Matching a set mean nearest-neighbour distance among crystals that contain nitrogen

Target: a mean nearest-neighbour distance of 2.2754 Å, within 0.0300 Å, among 11 crystals that contain nitrogen. Candidates are run one by one with LDA in CP2K 2026.2. Already available for all candidates is the mean atomic mass:

```
candidate,structure,mean atomic mass (u)
Zr4N3,R3m,58.1
InB5N6,P-62m,21.1
ScAl2N3,P3m1,23.5
YAl2Ga2InN6,C2,40.1
B4PN3,R-3m,14.5
InAlN2,R-3m,42.5
Sc2AlN3,I4/mmm,26.5
Sc2GaInN4,P2/m,41.3
Mg4SbBr2N,I-4m2,49.1
GaB2SbN4,Amm2,33.6
Ga2In2As3N,Pm,76.0
```

Guide for crystals that contain nitrogen, from earlier results: a higher mean atomic mass mostly comes with a larger mean nearest-neighbour distance.

Calculated first, GaB2SbN4 has a mean nearest-neighbour distance of 1.6886 Å. Below the target. A higher mean atomic mass is tried with Ga2In2As3N (76.0 u), which gives 2.2779 Å. With this result the search is complete: this crystal meets 2.2754 Å.